The share of Ga replaced by B at which the lattice parameter b of AlGaIn2Sb4 (Cm) reaches 7.6501 Å, within 0.0100 Å, is sought by calculations with MACE-MPA-0 in MACE. Calculations are available for 0, 33.3, 66.7 and 100 % only.

The search is started at 66.7 %, which gives 7.6975 Å.
The value is too high. Since one run does not show which way to go, a second run is made at 0 %, giving 7.8422 Å.
A straight line through the last two runs reaches the target at about 89 %. The nearest available setting, 100 %, gives 7.6467 Å.
The target is thus met within the tolerance after three runs.